A target elastic constant C13 among crystals of space group P4/mmm

Among 9 crystals of space group P4/mmm, we look for one with an elastic constant C13 of 116.48 GPa ± 5.00 GPa. Candidates are calculated one by one with PBE in VASP.

Earlier calculations give the mean nearest-neighbour distance of each candidate:

| candidate | mean nearest-neighbour distance (Å) |
|---|---|
| In3Au | 3.09 |
| YPbPTe | 3.06 |
| CsAgF2 | 2.79 |
| CoNiW2 | 2.61 |
| KLaZr2O6 | 2.24 |
| Cs2SnPbCl6 | 3.06 |
| CaZrSO2 | 2.33 |
| Nb2CN | 2.22 |
| TiAlCu2 | 2.66 |

Since earlier results for crystals of space group P4/mmm mostly pair a larger mean nearest-neighbour distance with a lower elastic constant C13, the search is guided by the mean nearest-neighbour distance.

For In3Au, the first candidate, the elastic constant C13 is 31.52 GPa. The value falls short of the target, so the choice moves to a smaller mean nearest-neighbour distance. CoNiW2 (2.61 Å) gives 175.51 GPa. A linear estimate puts the target at a mean nearest-neighbour distance of about 2.81 Å. CsAgF2, at 2.79 Å, is the nearest remaining candidate and gives 18.15 GPa. The last two results give a linear estimate of about 2.68 Å for the mean nearest-neighbour distance. Among the rest, TiAlCu2 (2.66 Å) is nearest. It gives 115.63 GPa. This is the crystal sought, and the search stops here after four runs.